Using r2SCAN in the unnamed plane-wave code, we calculate the ionisation energy of 12 films with (100) faces one after another until one reaches 4.450 eV within 0.090 eV. We use crystal structures that were previously relaxed with PBEsol. Earlier calculations provide the band gap for every candidate, as the following table shows.

```
candidate       crystal structure                     film  band gap (eV)
MgZn4O5(100)                  I-4                   10.8 Å          1.598
InAgSe2(100)               P4/nmm                    7.9 Å          0.183
AlGa2InO6(100)                  –  13 Å, Al at the surface          2.649
Al3Ga2Sb5(100)                 C2                   19.4 Å          0.595
Cs2NF(100)                   Imm2                    7.4 Å          0.964
TiCdCu2S4(100)              I-42m                   10.9 Å          0.881
SiGe(100)                    C2/c          9.6 Å, H-capped          1.329
Li3PS4(100)                 I-42m                    5.5 Å          3.104
HfSiO4(100)                Pmn2_1                    4.5 Å          3.498
PaSb2(100)                      –   9 Å, Sb at the surface          0.183
PaSbAs(100)                     –   9 Å, As at the surface          0.261
ZrSe2(100)                 P2_1/c                   19.2 Å          0.529
```

For films with (100) faces, earlier results link a larger band gap to a higher ionisation energy in most cases, which directs the search.

1. The search begins with Al3Ga2Sb5(100), which yields 4.662 eV.
2. To bring the value down, we select PaSbAs(100), whose band gap of 0.261 eV is smaller, and obtain 4.435 eV.

This crystal therefore matches the target of 4.450 eV, and the search stops after two runs.